### Crystals of space group P3m1 with a given phonon-limited resistivity at 300 K

Target: a phonon-limited resistivity at 300 K of 20.27 μΩ cm (within 0.90 μΩ cm) among 9 crystals of space group P3m1. Candidates are calculated one at a time with r2SCAN using the unnamed code.

The table lists the Fermi velocity of every candidate, taken from earlier calculations.

\begin{tabular}{lr}
\hline
candidate & mean Fermi velocity (×10⁵ m/s) \\
\hline
AlWMoC & 3.526 \\
TaWC & 6.962 \\
NbVCO & 3.439 \\
TaVC & 2.958 \\
TiVCN & 3.373 \\
HfNbN & 4.053 \\
HfNbSi & 4.697 \\
TiTaN & 4.165 \\
AlNiRh & 4.842 \\
\hline
\end{tabular}

Earlier results for crystals of space group P3m1 show that those with a higher Fermi velocity mostly have a lower phonon-limited resistivity at 300 K. This trend guides the choice of candidates, and it applies only to crystals of space group P3m1.

1. A first calculation for TaVC yields 23.32 μΩ cm.
2. This is too high, so a crystal with a higher Fermi velocity is next: TiVCN, with 3.373 ×10⁵ m/s. It gives 28.77 μΩ cm.
3. TiVCN does not follow the rule of thumb, and the Fermi velocity evidently is not all that matters. The search goes on. The next candidate, TiTaN, has a higher Fermi velocity of 4.165 ×10⁵ m/s and gives 19.87 μΩ cm.

The search stops here, since this crystal meets the target. Total: three runs.